Objective: a density of 6.6 g/cm³ ± 0.3 g/cm³ among 10 crystals of space group Pmm2. Method: PBEsol in VASP, one candidate per run. For guidance, the mean atomic mass of each candidate is known and tabulated here.

| candidate | mean atomic mass (u) |
|---|---|
| AlIn5P6 | 65.58 |
| In4B4Sb5As3 | 83.51 |
| Hg3SnTeS3 | 118.03 |
| In2B2Bi3P | 113.65 |
| MnFeNi3Pt3 | 109.01 |
| ZrNbV2Si4 | 49.79 |
| CuRuWMo | 111.10 |
| CdNiPd2 | 95.99 |
| ZrHfSe2O2 | 76.61 |
| NiCu2Pt | 95.22 |

The choice of candidates follows a trend seen earlier for crystals of space group Pmm2. Where the mean atomic mass is higher, the density is mostly higher as well. The first candidate is CdNiPd2. Its density comes out as 10.9 g/cm³. Since the result is above target, AlIn5P6 is chosen for its lower mean atomic mass of 65.58 u. It gives 4.4 g/cm³. Linear estimate from the last two points: mean atomic mass about 75.87 u. The closest remaining candidate is ZrHfSe2O2, at 76.61 u, which yields 6.5 g/cm³. The search ends here with this crystal. Total: three runs.